# Exercise: choosing from crystals that contain caesium by effective electron mass

We searched among 15 crystals that contain caesium for one with an effective electron mass of 0.339 mₑ, within 0.030 mₑ, calculating the effective electron mass of one candidate at a time with PBEsol in VASP.

The minimum direct gap of each candidate was already known from earlier calculations and is listed below.

```
candidate	structure	minimum direct gap (eV)
CsYS2	R-3m	2.518
Cs2TiCu2Se4	P4_2/mcm	1.588
CsTlP2S6	Imm2	1.622
Cs2HgCl4	P2_1	2.933
CsBiS2	R-3m	1.576
Cs3Rb5O4	Cm	0.522
CsRbBa2Cl6	P4/mmm	4.538
CsNO3	R3m	3.179
CsLaSe2	R-3m	2.318
CsMgBi	P4/nmm	0.640
CsNaPb2I6	P4/mmm	1.216
Cs2Pb2Br5Cl	Fmm2	1.685
CsLiNb2O6	P4/mmm	1.489
Cs2BiSbTe4	C2/m	1.215
Cs3AlO3	P2_1/c	2.533
```

For crystals that contain caesium, earlier results indicated that a larger minimum direct gap mostly went with a larger effective electron mass. We used this to choose among the candidates.

For the first candidate, CsNO3, the calculation gave 2.561 mₑ.

Since the last result was too high, a candidate with a smaller minimum direct gap was taken. For Cs3Rb5O4 (0.522 eV), 0.342 mₑ was obtained.

With the value inside the tolerance around the target of 0.339 mₑ, this crystal was the answer, found after two runs.